### Finding a crystal with a wanted mean nearest-neighbour distance among crystals that contain hafnium

We want to find, among 11 crystals that contain hafnium, one with a mean nearest-neighbour distance of 2.7500 Å give or take 0.0200 Å. Each candidate is calculated in turn using SevenNet with SevenNet-0. Each candidate's mean atomic mass is available from the outset and is listed below.

| candidate | mean atomic mass (u) |
|---|---|
| HfTiCrN3 (Imm2) | 53.4 |
| Lu2HfSiO7 (Cm) | 60.8 |
| HfWSiGeO8 (Imm2) | 49.3 |
| HfNb2CN2 (P3m1) | 67.4 |
| ZrHfSO (P3m1) | 79.4 |
| HfNbMoC (P-6m2) | 94.8 |
| Hf2TiSiO8 (Cmm2) | 46.7 |
| ZrHf3N2 (Amm2) | 109.1 |
| HfPt5 (F-43m) | 192.3 |
| ZrHf5S2 (C2) | 131.0 |
| Zr2HfTi3N6 (C2/m) | 49.0 |

Earlier results for crystals that contain hafnium show that those with a higher mean atomic mass mostly have a larger mean nearest-neighbour distance. This guides which candidate to try next. To begin, we calculate ZrHfSO and obtain 2.4208 Å. The result is below the target. Next is ZrHf5S2, whose mean atomic mass is higher at 131.0 u, and it comes out at 2.4803 Å. Too low, so we pick a candidate with a higher mean atomic mass. HfPt5 has 192.3 u and gives 2.7618 Å. This crystal meets the target within the tolerance. The search took three runs in total.